# Biaxial strain in the (001) plane needed to reach a target band gap in Ba2SnO4 (I4/mmm)

The task is to find the biaxial strain in the (001) plane at which Ba2SnO4 (I4/mmm) has a band gap of 2.795 eV, to within 0.010 eV. The calculations use PBE in FLEUR. For this question, results exist at -3.6, -2.4, -1.2 and 0 % only.

A first calculation at 0 % yields 2.564 eV. Run one used an extreme setting and fell short of the target. With only one direction left to try, -1.2 % came next and gave 2.653 eV. A straight line through the last two runs reaches the target at about -3.1 %. The nearest available setting is -3.6 %, which gives 2.800 eV. Since this lies within the tolerance, the search is finished.